The goal is a volume per atom of 22.4 Å³ for Mg4Zn4Se3S5 (R3m), within 0.1 Å³. The setting varied is the biaxial strain in the (0001) plane. Calculations use SevenNet-0 in SevenNet 0.13.0. Runs are possible only at the following settings: -3, -2, -1 and 0 %.

At 0 %, the first run gives 23.0 Å³. The value so far is too high. Since stretching a crystal usually gives it more volume, the next setting is taken from the side this points to. That setting is -2 %. It gives 22.4 Å³. This meets the tolerance. The workflow ends the search.